### Screening of crystals of space group Imm2 for a target maximum zone-centre phonon frequency without LO shift

Among 14 crystals of space group Imm2, a crystal with a maximum zone-centre phonon frequency without LO shift of 523 cm⁻¹ within 20 cm⁻¹ is sought. The candidates are calculated one after another with SevenNet-l3i5 in SevenNet 0.13.0. Values of the bulk modulus are available from earlier calculations for all candidates and are collected in the table below.

```
candidate,bulk modulus (GPa)
MoSnTe2S2,16.2
ZrHfVN3,250.8
CdHg4Te5,33.7
Zn3Sn2O5,72.5
Al2Ga3AsP4,75.2
CdHg4Se5,43.5
Mg2Hg3Se5,41.7
Hg5TeSe2S2,41.8
Mg2Hg3S5,46.6
SrCaNb2O6,164.2
CoNiCu,220.5
CdHg4S5,50.4
TiNbVN3,318.8
CoNiIrSi6,153.9
```

In earlier results for crystals of space group Imm2, crystals with a higher bulk modulus were mostly found to have a higher maximum zone-centre phonon frequency without LO shift, and this was taken into account in choosing the next candidate.

1. The first candidate is Hg5TeSe2S2, for which a maximum zone-centre phonon frequency without LO shift of 232 cm⁻¹ is obtained.
2. To raise the result, a crystal with a higher bulk modulus is selected: CoNiCu (220.5 GPa). Its calculation yields 263 cm⁻¹.
3. The result lies below the target. Accordingly, TiNbVN3, whose bulk modulus of 318.8 GPa is higher, is calculated next and gives 575 cm⁻¹.
4. This result is too high, so a crystal with a lower bulk modulus is taken next: ZrHfVN3, with a bulk modulus of 250.8 GPa. It gives 536 cm⁻¹.

This crystal meets the target within the tolerance and is thus the one being looked for.